Target: minimum optical phonon frequency of 67 cm⁻¹, tolerance 4 cm⁻¹, among 12 crystals that contain indium. Minimum optical phonon frequency is computed per candidate, using PBE in Quantum ESPRESSO.

Known mean atomic mass for each candidate:

```
candidate   structure  mean atomic mass (u)
YAlInN3          P3m1                 45.45
ScInN2           P3m1                 46.95
Mg3In      Cu3Au type                 46.93
GaInB2N4        P-42m                 32.77
Al2GaInN4        P3m1                 36.82
GaIn2As2P        Imm2                 80.03
In2PN            P3m1                 68.66
AlGaInP3         Imm2                 50.74
In2CS             R3m                 68.43
ScZnInO4          R3m                 41.31
InBN2            P3m1                 38.41
LiInO2           Cmmm                 38.44
```

Earlier results on crystals that contain indium show a trend: where mean atomic mass is higher, minimum optical phonon frequency is mostly lower. Candidates are chosen with this in mind.

1. Starting with Al2GaInN4, the minimum optical phonon frequency comes out as 84 cm⁻¹.
2. The result is above target, so ScZnInO4, with a higher mean atomic mass of 41.31 u, is next. It gives 79 cm⁻¹.
3. Line through the last two results: mean atomic mass ≈ 52.09 u. Nearest candidate left is AlGaInP3 at 50.74 u. It gives 75 cm⁻¹.
4. From a linear estimate, the target lies at a mean atomic mass of about 69.60 u. In2PN has 68.66 u and yields 60 cm⁻¹.
5. Result too low. Next candidate In2CS, mean atomic mass 68.43 u, lower than before. Result 67 cm⁻¹.

Target met. This crystal ends the search after five runs.